**A crystal with the wanted mean nearest-neighbour distance among crystals of two elements**

Question: which of 10 crystals of two elements reaches a mean nearest-neighbour distance of 2.9109 Å, to within 0.0400 Å? Candidates are run one after another with HISS in the unnamed code. The table below gives the known mean atomic mass of each candidate.

```
candidate     structure  mean atomic mass (u)
BiO2               C2/c                  80.3
Cr3Rh             Pm-3n                  64.7
MoB            I4_1/amd                  53.4
In2Pd      antifluorite                 112.0
YTe             WC type                 108.3
AgAu3            I4/mmm                 174.7
LiPt8            I4/mmm                 174.2
Pd5Pt3             R-3m                 139.7
MoC             WC type                  54.0
Zr3Sn            I4/mmm                  98.1
```

Since earlier results for crystals of two elements show a higher mean atomic mass mostly going with a larger mean nearest-neighbour distance, the search follows that pattern when choosing candidates.

The search begins with MoC, at 2.1694 Å.

Too low. We move to a higher mean atomic mass and try Pd5Pt3 (139.7 u), which gives 2.7501 Å.

Drawing a straight line through the last two points, the target should sit near a mean atomic mass of 163.4 u. LiPt8 is nearest among those left, with 174.2 u, and comes out at 2.6771 Å.

LiPt8 didn't behave as the rule of thumb suggests, and the result drifted from the target. Other factors besides the mean atomic mass matter here, and we keep going. Since that is too low, we pick AgAu3, whose mean atomic mass is higher at 174.7 u. Its result is 2.9038 Å.

That fits, so the search stops with this crystal.